To find which of 11 crystals of the Cu3Au type had an elastic constant C44 of 119.6 GPa (tolerance 7.0 GPa), I calculated the elastic constant C44 candidate by candidate using SIESTA 5.4.2 with LDA. For each candidate, the volume per atom from earlier calculations is shown in the table.

```
candidate  volume per atom (Å³)
ZnAu3                    15.973
AgAu3                    16.610
Zn3Sb                    16.934
Fe3Sn                    12.755
Mg3P                     18.384
VFe3                     10.354
GaAu3                    16.512
Ni3Sn                    12.162
Mg3Sn                    21.398
PdIr3                    13.909
Au3Sn                    18.177
```

Among crystals of the Cu3Au type, earlier results showed volume per atom and elastic constant C44 mostly moving in opposite directions: a larger volume per atom usually meant a lower elastic constant C44. This guided the choice.

I started with Fe3Sn, which gave 107.3 GPa. That was too low, so I took a crystal with a smaller volume per atom next: Ni3Sn, with a volume per atom of 12.162 Å³. It gave 122.0 GPa. That was within the tolerance of the target, so this crystal was the one I was looking for.